Using r2SCAN in the unnamed code, calculate the minimum direct gap of 10 crystals of space group R3m one by one until one comes to 0.6 eV within 0.1 eV.

Before starting, the mean atomic mass of each crystal is available, as follows.

| candidate | mean atomic mass (u) |
|---|---|
| Cd5Te2Se2S | 100.73 |
| Sc2Al2InN5 | 32.87 |
| CaTiO3 | 27.19 |
| Al3InSb3As | 79.50 |
| Ga7As6P | 69.18 |
| GaBAs2 | 57.59 |
| Zn3GaInO6 | 43.33 |
| ZrSnO3 | 51.59 |
| LiInTe2 | 94.24 |
| Ga2In3As3P2 | 77.06 |

Guide for the search: among crystals of space group R3m, the mean atomic mass and the minimum direct gap have mostly moved in opposite directions in earlier results, a higher mean atomic mass going with a smaller minimum direct gap.

First candidate: ZrSnO3, minimum direct gap 3.2 eV.

The value is too high, so the next pick has a higher mean atomic mass. Cd5Te2Se2S, with 100.73 u, gives 0.5 eV.

Match found: this is the crystal that was looked for. Search closed.